# Finding the biaxial strain in the (11-20) plane that gives Cd4Hg2SeS5 (P3m1) a specified band gap

For Cd4Hg2SeS5 (P3m1), the biaxial strain in the (11-20) plane is sought at which the band gap equals 0.35 eV within a tolerance of 0.02 eV. The calculations are done with r2SCAN in the unnamed code. Only the settings 0, +1.5, +3 and +4.5 % are available for the runs.

At 0 %, the first calculation yields 0.59 eV. The first run, at the extreme setting, gave a value that was too high, which leaves only one direction open. The run at +3 % comes next and yields 0.36 eV. The target is thus met within the tolerance, and the search concludes after two runs.